For ZnCdO2 (R3m), we search for the strain along [0001] under uniaxial stress that gives a band gap of 1.683 eV within 0.004 eV. The calculations use B3LYP in VASP. Before these calculations, the crystal structures are relaxed with PBE. Only the settings 0, +1, +2 and +3 % are open to calculation.

At 0 %, the first run yields 1.704 eV. A first result above the target at the outermost setting leaves only one direction open. The search therefore turns to +2 % and finds 1.655 eV. A linear estimate from the last two runs places the target near +0.9 %. We run at +1 %, the closest setting available, and obtain 1.683 eV. With this value inside the tolerance, no further run is needed.